At which pressure does Sc2ZnSiO6 (I4/m) have a lattice parameter a of 5.1189 Å, to within 0.0040 Å? Calculations with LDA in the unnamed plane-wave code are used to answer this. The available settings are 0, 2, 4 and 8 GPa, and runs at settings in between are not possible.

The search begins at 2 GPa, which gives 5.0942 Å. So far the result is too low. It is known that pressure usually shortens the lattice parameters. Following this, the search moves to 0 GPa and obtains 5.1179 Å. Here the result falls within the tolerance around the target 5.1189 Å, and the search ends.